**Screening crystals that contain silver for a target bulk modulus**

I search 13 crystals that contain silver for a bulk modulus of 95 GPa, within 3 GPa, calculating each candidate in turn with PBEsol in VASP. The formation energy of each candidate is known from earlier calculations and is listed below.

```
candidate,structure,formation energy (eV/atom)
GaAgHg2Te4,I-4,-0.1818
Ag3Sn,Cu3Au type,-0.0268
GaInAg2Te4,I-4,-0.2228
Mg2CdAg,Heusler,-0.1771
KAg3Br4,Pm-3m,-0.6700
Zr2NiAg,P4/mmm,-0.1995
NaGa2AgTe4,I-4,-0.3516
Rb3AgCl4,Pm-3m,-1.4738
Ba2Ag2BiAs,P-6m2,-0.7138
LiAgSnN2,P-4m2,0.2339
Na2Ag2TeSe,P4mm,-0.5499
MgZnAg2,Heusler,-0.1691
MgAg,CsCl type,-0.2527
```

In earlier results for crystals that contain silver, the bulk modulus was mostly higher when the formation energy was higher. This guides the search. The first candidate is NaGa2AgTe4, with a bulk modulus of 37 GPa. Too low, so I move to a higher formation energy and pick LiAgSnN2 (0.2339 eV/atom). The result is 95 GPa. This is the crystal I was looking for, so the search ends here.